The task is to find the shear strain between [010] and [100] at which Ta2Co3Ru3 (Pmmm) has a mean nearest-neighbour distance of 2.636 Å. A deviation of 0.003 Å is allowed. Each run is a calculation with PET-OMat-S, done in UPET. The runs can be done at 0, +2.25, +4.5 and +6.75 %. No other settings are possible.

First, a run at +6.75 %. This gives 2.586 Å.

Since the first run sits at the end of the range and gives a value that is too low, only one direction is open. We try +4.5 %. This gives 2.616 Å.

The last two runs define a straight line. On it, the target lies at roughly +3.0 %. The closest setting we can use is +2.25 %, which gives 2.635 Å.

This meets the target of 2.636 Å within the tolerance. The search took three runs.